Using PBEsol in Quantum ESPRESSO, we search for the pressure at which the density of W2Mo3 (R-3m) equals 14.219 g/cm³ within 0.020 g/cm³. The available runs cover 0, 2.5, 5 and 10 GPa, and no other settings.

The first run, at 0 GPa, gives 13.747 g/cm³. At this point the result is too low, and pressure raises the density. The search therefore continues with 2.5 GPa, which yields 13.872 g/cm³. From a straight line through the last two points, the target should lie near 9.4 GPa. The closest setting we can use is 10 GPa, and there the result is 14.225 g/cm³. That meets the target of 14.219 g/cm³ within the tolerance, and the search ends.